# Finding a crystal with a set density among crystals that contain potassium

Among 15 crystals that contain potassium, the aim was a density of 1.671 g/cm³ to within 0.200 g/cm³. Each candidate was calculated in turn with SevenNet-l3i5 in SevenNet. For guidance, the mean atomic mass was already available for every candidate, as listed.

\begin{tabular}{lr}
\hline
candidate & mean atomic mass (u) \\
\hline
KTaO3 (Amm2) & 53.61 \\
K3P (Fm-3m) & 37.07 \\
KPbBr3 (cubic perovskite) & 97.20 \\
KNbF6 (P4\_2/mcm) & 30.75 \\
KLaZr2O6 (Fm-3m) & 45.64 \\
KPbCl3 (cubic perovskite) & 70.53 \\
KScO2 (R-3m) & 29.01 \\
KLaHf2O6 (Amm2) & 63.10 \\
KTiS2 (R-3m) & 37.77 \\
CsK3Ag4F12 (P422) & 45.48 \\
KMgH3 (cubic perovskite) & 13.29 \\
KI (CsCl type) & 83.00 \\
K3S2O (P3) & 32.90 \\
KPbF3 (cubic perovskite) & 60.66 \\
K2Mg2SbAs (Imma) & 53.91 \\
\hline
\end{tabular}

In earlier results for crystals that contain potassium, the density was mostly higher when the mean atomic mass was higher. The candidates were chosen with this in mind.

First, KNbF6 was calculated and gave 2.846 g/cm³. Since the result was too high, we chose KMgH3, with a lower mean atomic mass of 13.29 u. It gave 1.692 g/cm³. With this result the crystal was identified, and the search was complete.